### Selecting from crystals that contain selenium by band gap

The question is this. Which of 13 crystals that contain selenium has a band gap of 0.52 eV, within 0.03 eV? The band gap is calculated for one candidate at a time, with LDA in SIESTA 5.4.2. The table gives the mean atomic mass of each candidate. These values are known in advance.

| candidate | mean atomic mass (u) |
|---|---|
| WSnSe4 (P-6m2) | 103 |
| W4Te7Se (Pm) | 142 |
| Mo4TeSe5S2 (P3m1) | 81 |
| Pb2SeS (C2/m) | 131 |
| Os2TeSe3 (P3m1) | 124 |
| Ga4Cu4Se5S3 (P3m1) | 64 |
| ZrWSeS3 (P3m1) | 75 |
| Hg2TeSe (R-3m) | 152 |
| Sc2SeC (R3m) | 45 |
| RbLiSe (P4/nmm) | 57 |
| Zn2Cd2Te3Se (R3m) | 102 |
| Na3SbSe4 (I-43m) | 63 |
| Li2HfPbSe4 (Pmm2) | 89 |

Earlier results for crystals that contain selenium show a pattern. Those with a higher mean atomic mass mostly have a smaller band gap. This guides the choice of candidates.

First, WSnSe4 is calculated. Its band gap is 0.00 eV.

This is too low. The next candidate should have a lower mean atomic mass. We take ZrWSeS3, with a mean atomic mass of 75 u. It gives 0.00 eV.

Too low. We move to a lower mean atomic mass and select Sc2SeC, with 45 u. There the value is 0.65 eV.

A straight line through the last two results puts the target at a mean atomic mass of about 51 u. Of the remaining candidates, RbLiSe comes nearest, at 57 u. It gives 2.43 eV.

Against expectation, RbLiSe moved away from the target. The mean atomic mass is a useful guide, but not a complete one. We proceed. To bring the value down, we picked Ga4Cu4Se5S3, with a higher mean atomic mass of 64 u, and obtained 0.00 eV.

Drawing a straight line through the last two points, we expect the target at a mean atomic mass of roughly 63 u. We take Na3SbSe4 (63 u), the nearest remaining. The result is 0.51 eV.

This is the crystal we were looking for.